For Ti2NiPtSi2 (Pmn2_1), the biaxial strain in the (010) plane yielding a strain normal to the plane of 1.057 % to within 0.100 % is sought. PBEsol calculations with VASP 6.6.1 are used for this purpose. Runs could be performed at -1.5, -0.75, +0.75 and +1.5 % only.

A value of -0.624 % results from the initial calculation at +0.75 %. The current value was too low. Given that a crystal that is stretched in a plane usually gets thinner across it, a run at -1.5 % was carried out, and 1.321 % was found.

The results at -1.5 % and +0.75 % lie on either side of the target, so -0.75 % is chosen next. It yields 0.649 %. No setting meets the tolerance. The neighbouring settings -1.5 % and -0.75 % give results either side of the target of 1.057 %, but neither lies close enough. The nearer is -1.5 %, with 1.321 %, and a straight line between the two results reaches 1.057 % at about -1.21 %.